Pressure as a means of setting the lattice parameter a of ZnCd2S3 (Imm2)

At which pressure does the lattice parameter a of ZnCd2S3 (Imm2) attain 3.886 Å, within a tolerance of 0.006 Å? This question is addressed by r2SCAN+D4 calculations in the unnamed code. The available runs are restricted to settings of 0, 1.5, 3 and 6 GPa.

An initial calculation at 0 GPa yields 3.996 Å. The current value is too high. As pressure usually shortens the lattice parameters, the appropriate next setting is 3 GPa, for which the calculation returned 3.935 Å. The straight line through the preceding two runs meets the target at roughly 5.4 GPa. At the nearest available setting, 6 GPa, the result is 3.882 Å. With this result inside the tolerance, the search is complete after three runs in total.